At which volume per atom does the pressure of GaP (zinc blende) reach −2.7 GPa, to within 0.2 GPa? Calculations with PBEsol+D3(BJ) in the unnamed code answer the question. The available runs cover 19.196, 19.588, 19.868, 19.979 and 20.244 Å³ and nothing in between.

The first run, at 19.979 Å³, gives −1.7 GPa. The value so far is too high. Since a smaller volume means a higher pressure, the next setting to try is 20.244 Å³, which gives −2.7 GPa. The value meets the target of −2.7 GPa within the tolerance. The search is complete after two runs.